Search among crystals that contain molybdenum for a crystal with a given effective hole mass

The aim is to find, among 13 crystals that contain molybdenum, a crystal whose effective hole mass is within 0.02 mₑ of 0.74 mₑ. Each candidate is calculated in turn with r2SCAN+D3(BJ) in GPAW 26.7.0. Earlier calculations give the following values of minimum direct gap for the candidates.

| candidate | structure | minimum direct gap (eV) |
|---|---|---|
| TaReMo2S8 | Pmm2 | 1.53 |
| WMoSe2S2 | P-3m1 | 1.37 |
| Mo4Se7S | Pm | 1.30 |
| WMoSe3S | Pm | 1.39 |
| MoTeSe | P6_3mc | 1.31 |
| Mo4Te2SeS5 | Cm | 1.07 |
| MoTeSe | P-3m1 | 1.30 |
| WMoSe3S | P2_1/m | 1.45 |
| W3MoS8 | R3m | 1.86 |
| WMoS4 | Pmmn | 1.68 |
| Mo4Se7S | Cm | 1.48 |
| Mo2Se3S | P3m1 | 1.19 |
| Mo2TeSe2S | Cm | 0.77 |

Previous results for crystals that contain molybdenum link a larger minimum direct gap mostly to a smaller effective hole mass, and the choice is based on this.

Mo2TeSe2S comes first and gives 1.07 mₑ. A larger minimum direct gap should lower the result, so MoTeSe (P6_3mc) (1.31 eV) is calculated next, giving 1.07 mₑ. The value exceeds the target, so W3MoS8, with a larger minimum direct gap of 1.86 eV, comes next and gives 0.67 mₑ. The straight line through the last two results reaches the target near a minimum direct gap of 1.76 eV. The nearest candidate left is WMoS4 (1.68 eV), with 0.70 mₑ. Linearly, the last two results point to a minimum direct gap of about 1.44 eV. Among the remaining candidates, WMoSe3S (P2_1/m) (1.45 eV) is closest. It gives 0.86 mₑ. A straight line through the last two results puts the target at a minimum direct gap of about 1.62 eV. Of those left, TaReMo2S8 (1.53 eV) comes nearest and gives 0.74 mₑ. This result is within tolerance of the target, so this is the crystal sought.